Adjusting biaxial strain in the (001) plane to reach a chosen mean nearest-neighbour distance in In2BiF (P4/nmm)

Goal: a mean nearest-neighbour distance of 2.7487 Å (tolerance 0.0008 Å) for In2BiF (P4/nmm), by adjusting the biaxial strain in the (001) plane. Method: LDA in SIESTA. In this setup, runs are possible only at -2.4, -1.6, -0.8 and 0 %.

I began with a run at 0 %, which gave 2.7608 Å. At this point the result is too high. I know that stretching a crystal usually moves its atoms apart, so the next setting to try is -0.8 %. It gave 2.7548 Å. From a straight line through the last two runs I expected the target near -1.61 %. The run at -1.6 %, the nearest setting, gave 2.7491 Å. The result lies within the tolerance of the target, so no further runs are needed.